**Value of the biaxial strain in the (100) plane for a chosen density in B2AsN (P-4m2)**

At which biaxial strain in the (100) plane does the density of B2AsN (P-4m2) reach 4.70 g/cm³, within 0.01 g/cm³? PBE+D3(BJ) calculations in VASP 6.6.1 answer this. Calculations are available only at the following settings: -1, 0, +1 and +2 %.

At +1 %, the first run yields 4.77 g/cm³. The result is too high, and because stretching a crystal usually lowers its density, the next setting is +2 %. It yields 4.69 g/cm³. The result meets the target of 4.70 g/cm³ within the tolerance, so no further run is needed. The search took two runs. By interpolation, the setting for exactly 4.70 g/cm³ is about +1.88 %.